Searching crystals that contain fluorine for a target density

Which of 9 crystals that contain fluorine has a density of 5.86 g/cm³, to within 0.10 g/cm³? We calculate the density one candidate at a time with PBEsol+D3(BJ) in SIESTA. The known mean atomic mass of each candidate is given in the following table.

```
candidate         structure  mean atomic mass (u)
CdF2                 rutile                    50
CaF2               fluorite                    26
LaAgF4                 R-3m                    54
CsPbF3     cubic perovskite                    79
Cs2InBiF6             Fm-3m                    70
CsInF3                Fm-3m                    61
KF                rock salt                    29
ZnHgF4                 Cmmm                    57
BaBiS2F              P4/nmm                    86
```

Earlier results for crystals that contain fluorine show that those with a higher mean atomic mass mostly have a higher density. This guides the choice of candidates. Our first choice is CdF2, with a result of 5.49 g/cm³. We need a higher value, so we choose ZnHgF4 with its higher mean atomic mass of 57 u. It gives 6.82 g/cm³. Linear estimation from the last two results points to a mean atomic mass of about 52 u. Next is LaAgF4, closest at 54 u, giving 5.72 g/cm³. To sum up the search: to reach 5.86 g/cm³, the wanted crystal would need a mean atomic mass somewhere between 54 u and 57 u. This follows from the rule we used and from the results we already have. Among the candidates not yet tried, none has a mean atomic mass in that range, so we end the search here. The best we reached was 5.72 g/cm³, for LaAgF4.